### Screening crystals that contain yttrium by effective hole mass

The aim is to find, among 9 crystals that contain yttrium, one with an effective hole mass of 0.420 mₑ to within 0.010 mₑ. Each candidate was calculated in turn with r2SCAN in VASP. The minimum direct gap of each candidate is already known from earlier calculations:

| candidate | minimum direct gap (eV) |
|---|---|
| YGaN2 (P-4m2) | 2.124 |
| YSc2AlN4 (Cmmm) | 0.635 |
| YScN2 (C2) | 0.999 |
| Y3BiSe2O4 (Amm2) | 2.556 |
| Y2ScAlN4 (Cm) | 1.621 |
| Y6ScGaN8 (P2/m) | 0.759 |
| RbYTeO (Pmm2) | 0.529 |
| YSc2AlN4 (Cm) | 1.730 |
| Y2AlN3 (Immm) | 1.622 |

Earlier results for crystals that contain yttrium suggest that the effective hole mass is mostly larger where the minimum direct gap is larger, and the search uses this as a guide. We began with YSc2AlN4 (Cmmm), which gives 0.385 mₑ. That is too low, so next is a crystal with a larger minimum direct gap: Y6ScGaN8, at 0.759 eV. It gives 0.421 mₑ. This crystal matches the target of 0.420 mₑ, and the search stops.